Which of 10 films that contain rubidium has an ionisation energy of 4.45 eV, within 0.20 eV? Calculations in Quantum ESPRESSO with PBE answer this, one candidate after another. The band gap of every candidate is known from earlier calculations. It is shown below.

| candidate | crystal structure | film | band gap (eV) |
|---|---|---|---|
| CsRbI2(110) | – | 11 Å, Rb at the surface | 3.33 |
| RbLaO2(11-20) | R-3m | 5.6 Å | 1.41 |
| Rb2TiCl6(111) | Fm-3m | 17.7 Å | 2.22 |
| RbNaTiF6(110) | F-43m | 12.0 Å | 4.39 |
| RbCuTe(100) | P4/nmm | 11.8 Å | 0.57 |
| RbKS(111) | – | 9 Å, K at the surface | 1.88 |
| Rb2O(10-11) | R-3m | 7.3 Å | 0.37 |
| RbClO3(11-20) | R3m | 12.1 Å | 5.21 |
| Rb2KCrF6(110) | Fm-3m | 12.7 Å | 1.96 |
| CsRbAu2Se2(010) | Amm2 | 14.3 Å | 1.61 |

For films that contain rubidium, earlier results link band gap and ionisation energy. When the band gap is larger, the ionisation energy is mostly higher as well. This guides the search.

RbNaTiF6(110) is the first candidate. It gives an ionisation energy of 8.33 eV. The value lies above the target. So the next candidate should have a smaller band gap. We take RbLaO2(11-20), whose band gap is 1.41 eV. The result is 2.81 eV. A linear estimate from the last two results points to a band gap of about 2.30 eV. The closest remaining candidate is Rb2TiCl6(111), with 2.22 eV. Its result is 6.71 eV. By a straight line through the last two results, the target lies near a band gap of 1.75 eV. We take RbKS(111), whose band gap of 1.88 eV is closest among those left. It gives 3.30 eV. Drawing a straight line through the two latest results gives a band gap of about 1.99 eV. The nearest candidate left is Rb2KCrF6(110), with a band gap of 1.96 eV. Its result is 4.01 eV. The closest result of the search was 4.01 eV, found for Rb2KCrF6(110). By the guiding rule and the values obtained, the wanted band gap lies between 1.96 eV and 2.22 eV. None of the untried candidates reaches that range. The search ends at this point.